This report tracks a search among 15 crystals with the antifluorite structure for a band gap of 1.98 eV within 0.09 eV, using LDA in FLEUR, one candidate per run. All calculations use structures relaxed with PBEsol. Known mean atomic masses of the candidates:

```
candidate,mean atomic mass (u)
Mg2C,20
Rb2Se,83
Na2Se,42
K2Te,69
Mg2Si,26
Ca2Pb,96
Li2Te,47
Na2O,21
Pd2Si,80
Al2Au,84
K2S,37
Ag2Au,138
Al2Cu,39
Ge2Sn,88
Pt2Si,139
```

Among crystals with the antifluorite structure, a higher mean atomic mass has mostly gone with a smaller band gap in earlier results, and the choice follows this.

Run 1, Li2Te: 2.34 eV. Since the value is too high, we pick Pd2Si, whose mean atomic mass is higher at 80 u. The result is 0.00 eV. This is too low, so next is a crystal with a lower mean atomic mass: K2Te, with 69 u. It gives 2.03 eV. This crystal fits the target within tolerance, so the search stops here.